### Searching over biaxial strain in the (010) plane for a target volume per atom in LaYRu6Si4 (Pmmm)

The task is to find the biaxial strain in the (010) plane at which LaYRu6Si4 (Pmmm) has a volume per atom of 15.516 Å³. A result within 0.030 Å³ counts. We use PBEsol in Quantum ESPRESSO 7.5. Our choice is limited to -3, -2, -1 and 0 %. Any other setting is outside what we can compute.

The first run is at 0 %. It gives 16.028 Å³.

We are too high at the moment. Recall that stretching a crystal usually gives it more volume. This points us to -2 %, which gives 15.685 Å³.

A linear estimate from the last two runs puts the target near -3.0 %. We take the closest setting we have, -3 %. The result is 15.508 Å³.

This is close enough to the target of 15.516 Å³. We stop here.